Sought: the biaxial strain in the (0001) plane at which the band gap of Si7SnC8 (P3m1) reaches 1.670 eV, within 0.030 eV. This is answered by calculations with GLLB-SC in GPAW. Relaxation of the structures was done earlier, with r2SCAN, a different method. Runs are restricted to the settings -1.6, -0.8, 0, +0.8 and +1.6 %.

A first run at 0 % gives 1.823 eV.

The value is too high, and the direction to go is not yet clear. A second run at -1.6 % gives 1.457 eV.

A straight line through the two latest results meets the target at about -0.67 %. The setting -0.8 % is taken as nearest and gives 1.650 eV.

This result lies within the tolerance, so no further runs are needed. Total: three runs.